Density of SnO2 (rutile) as a function of strain along [110] under uniaxial stress

This section describes a search for the strain along [110] under uniaxial stress that brings the density of SnO2 (rutile) to 6.928 g/cm³, within a tolerance of 0.006 g/cm³. All runs used PBEsol in GPAW. Runs could be performed only at -0.8, 0, +0.8 and +1.6 %.

We started at 0 %, which gives 6.885 g/cm³.

At this point the value is too low. It is known that stretching a crystal usually lowers its density. Following this, we chose -0.8 %, which gives 6.925 g/cm³. The result falls within the tolerance, which completes the search after two runs.